This entry tracks a search for the biaxial strain in the (10-10) plane that brings the volume per atom of Zr (hcp) to 22.483 Å³, within 0.030 Å³, using PBEsol calculations in Quantum ESPRESSO. Bear in mind that we can only look at 0, +1, +2 and +3 %, since those are the settings for which runs can be done here.

Starting from +2 %, the first result is 22.930 Å³. The value so far is too high. Since stretching a crystal usually gives it more volume, the next setting to try is +1 %, which gives 22.705 Å³. From the last two runs, a linear estimate places the target at about 0.0 %. At 0 %, the closest available setting, the result is 22.483 Å³. That meets the target within the tolerance, which ends the search after three runs.